This entry searches 12 crystals of four elements for one with an effective electron mass of 2.2 mₑ, within 0.1 mₑ. Candidates are calculated one by one with r2SCAN in the unnamed code. The table below gives the minimum direct gap of every candidate. These values come from earlier calculations.

| candidate | structure | minimum direct gap (eV) |
|---|---|---|
| ZrHfSi2O8 | I-4m2 | 5.658 |
| ZnCdSn2O6 | R3 | 2.056 |
| Ta2NbVO10 | Pmm2 | 1.926 |
| GaBiTeO6 | P312 | 3.003 |
| MgZn5Te5S | P3m1 | 1.075 |
| AlGaIn2S6 | P-6m2 | 0.770 |
| Sr2LiReO6 | Fm-3m | 2.207 |
| AlGa4P4N | R3m | 0.602 |
| AlGa2Sb2As | C222_1 | 0.788 |
| ScGa2Cu3O6 | C2/m | 1.767 |
| Si2Ge3SnN8 | Pm | 2.788 |
| Ba4MgZr5O15 | Cmmm | 3.785 |

For crystals of four elements, minimum direct gap and effective electron mass mostly rise together: a larger minimum direct gap, a larger effective electron mass. This guides which candidate comes next.

The first candidate is GaBiTeO6. Its effective electron mass is 0.5 mₑ. Too low. Next is a crystal with a larger minimum direct gap, ZrHfSi2O8 at 5.658 eV. Result: 2.2 mₑ. This crystal meets the target. Done.